The task is to find the strain along [0001] under uniaxial stress at which In2Te3 (R-3m) has a density of states near the Fermi level of 0.329 states/eV per atom, within 0.005 states/eV per atom. The calculations are carried out with LDA in FLEUR. The geometries come from an earlier relaxation with r2SCAN+D3(BJ). Calculations are possible at -2.4, -1.2, 0, +1.2 and +2.4 %, but not at any setting in between.

A first run at 0 % yields 0.338 states/eV per atom. The result is above the target. To find which way to go, we make a second run at −2.4 %, which gives 0.300 states/eV per atom. Since the target falls between the values obtained at −2.4 % and 0 %, we try −1.2 %, which lies between them, and obtain 0.315 states/eV per atom. Although 0.329 states/eV per atom falls between the results for −1.2 % and 0 %, neither is close enough, and there is no setting between them to try. We therefore report 0 %, at 0.338 states/eV per atom, as the closest. Interpolating linearly between the two suggests the target would be reached at about −0.5 %.

The table below lists every run described above, in the order in which they were carried out.

```
strain (%)  DOS within 0.2 eV of the Fermi level (states/eV per atom)
0                                                               0.338
−2.4                                                            0.300
−1.2                                                            0.315
```